# Selecting from films with (10-10) faces by work function

Calculations with r2SCAN in VASP, done for one candidate at a time, are used to find which of 11 films with (10-10) faces has a work function of 4.01 eV, within 0.10 eV.

Earlier calculations give the following values of mean nearest-neighbour distance for the candidates.

| candidate | crystal structure | film | mean nearest-neighbour distance (Å) |
|---|---|---|---|
| NbMo2(10-10) | P-3m1 | 11.6 Å | 2.630 |
| ZrV2N3(10-10) | P-3m1 | 7.8 Å | 1.978 |
| Ir(10-10) | hcp | 11.8 Å | 2.672 |
| HfN(10-10) | NiAs type | 5.4 Å | 2.168 |
| Cu3AuSn4(10-10) | P-3m1 | 7.2 Å | 2.575 |
| TiGaNi(10-10) | P-62m | 17.4 Å | 2.467 |
| ScAgGe(10-10) | P-62m | 13.8 Å | 2.689 |
| Na3P(10-10) | P6_3/mmc | 17.1 Å | 2.777 |
| AlP(10-10) | NiAs type | 12.4 Å | 2.479 |
| Pb(10-10) | hcp | 9.0 Å | 3.368 |
| BaMg2(10-10) | P6_3/mmc | 11.4 Å | 3.311 |

In earlier results for films with (10-10) faces, those with a larger mean nearest-neighbour distance were mostly the ones with a smaller work function. This is used to pick the next candidate.

The first candidate is Cu3AuSn4(10-10), with a work function of 4.31 eV. Too high. Moving to a larger mean nearest-neighbour distance, the next choice is ScAgGe(10-10) (2.689 Å), which yields 3.79 eV. Next is NbMo2(10-10), with a mean nearest-neighbour distance of 2.630 Å, closest among the remaining candidates to the estimate of 2.641 Å from a straight line through the last two results. It gives 3.96 eV. With this crystal found, the search is complete after three runs.